Which of 15 crystals that contain sulfur has a maximum zone-centre phonon frequency without LO shift of 340.0 cm⁻¹, within 6.0 cm⁻¹? To answer this, I calculated the maximum zone-centre phonon frequency without LO shift of one candidate after another with LDA in SIESTA 5.4.2.

The table below gives the mean nearest-neighbour distance of every candidate, taken from earlier calculations.

| candidate | structure | mean nearest-neighbour distance (Å) |
|---|---|---|
| ZnHgS2 | R3m | 2.3645 |
| Cd2SeS | P3m1 | 2.5283 |
| Ga4Te2SeS | P3m1 | 2.4782 |
| ZrSnS4 | P2/m | 2.5461 |
| Zn2SeS | P3m1 | 2.3447 |
| Cu2ZnSnS4 | I-4 | 2.2823 |
| MgPbSeS | P3m1 | 2.5701 |
| MgHgS2 | R-3m | 2.3722 |
| ReTeS | R3m | 2.4945 |
| Ca2SeS | P-6m2 | 2.7780 |
| SbAsTe2S | R3m | 2.8262 |
| TiSnS4 | C2/m | 2.4429 |
| MoSnSe2S2 | P-6m2 | 2.5688 |
| HfS2 | CdI2 type | 2.5121 |
| Cu2HgGeS4 | I-42m | 2.2927 |

For crystals that contain sulfur, earlier calculations show that the maximum zone-centre phonon frequency without LO shift mostly falls as the mean nearest-neighbour distance rises: a larger mean nearest-neighbour distance usually comes with a lower maximum zone-centre phonon frequency without LO shift. This guided my choice. The maximum zone-centre phonon frequency without LO shift of ZrSnS4, the first candidate, is 331.5 cm⁻¹. To raise the result, I turned to HfS2, which has a smaller mean nearest-neighbour distance of 2.5121 Å. Its result is 340.4 cm⁻¹. This crystal is therefore the one I was looking for.